This section determines the share of Co replaced by Cu that brings the lattice parameter c of In2CoAu (Cmmm) to 9.275 Å, to within 0.010 Å, using SevenNet-0 as implemented in SevenNet 0.13.0. Calculations are available only at the settings 0, 33.3, 66.7 and 100 %.

A first calculation at 0 % gives a value of 9.197 Å. The result of the first run, made at an end of the range, is too low. Only settings on one side are left, and 66.7 % comes next, giving 9.275 Å. This is close enough to the target of 9.275 Å, and the search stops.